## Screening of crystals of space group P2_13 for a target maximum zone-centre phonon frequency without LO shift

A maximum zone-centre phonon frequency without LO shift of 466.3 cm⁻¹, to within 10.0 cm⁻¹, is sought among 8 crystals of space group P2_13. One candidate at a time is calculated with PET-OMAD-S in UPET. The mean nearest-neighbour distance of each candidate is known from earlier calculations and is listed in the following table.

```
candidate,mean nearest-neighbour distance (Å)
PtSi,2.45
GaPd,2.54
TiSO,2.11
HfSO,2.23
AlCo,2.36
ZrSO,2.24
CoSbS,2.36
FeSi,2.26
```

Among crystals of space group P2_13, those with a larger mean nearest-neighbour distance have mostly been found to have a lower maximum zone-centre phonon frequency without LO shift. The choice is guided accordingly.

A first calculation is made for PtSi, giving 318.6 cm⁻¹. Since the result is too low, a smaller mean nearest-neighbour distance is required. The candidate ZrSO (2.24 Å) gives 573.6 cm⁻¹. Too high a value calls for a larger mean nearest-neighbour distance, and AlCo, with 2.36 Å, is calculated next, yielding 413.4 cm⁻¹. The value falls short of the target. Next, FeSi is chosen for its smaller mean nearest-neighbour distance (2.26 Å), and 467.0 cm⁻¹ is obtained. This crystal is accordingly taken as the one that was looked for, and no further crystals are examined.